### Finding a crystal with the wanted volume per atom among crystals of space group P4/nmm

I looked for a crystal among 10 crystals of space group P4/nmm with a volume per atom of 28.98 Å³, give or take 0.40 Å³. Each candidate was calculated in turn with optB88-vdW in SIESTA.

This table gives the mean atomic mass of each candidate, known before the search.

| candidate | mean atomic mass (u) |
|---|---|
| CaClF | 32 |
| PtSi | 112 |
| MgZnO2 | 30 |
| CaZnBiF | 83 |
| ZrS | 62 |
| BaIF | 94 |
| FeS | 44 |
| CaGeBN | 34 |
| NaZnGe | 54 |
| BaClF | 64 |

The choice follows a trend seen earlier among crystals of space group P4/nmm, where a higher mean atomic mass mostly goes with a larger volume per atom.

First candidate: NaZnGe, with 20.14 Å³. Since the result is below the target, I picked BaIF, with a higher mean atomic mass of 94 u. Its result is 29.22 Å³. BaIF meets the target with 29.22 Å³, after two runs.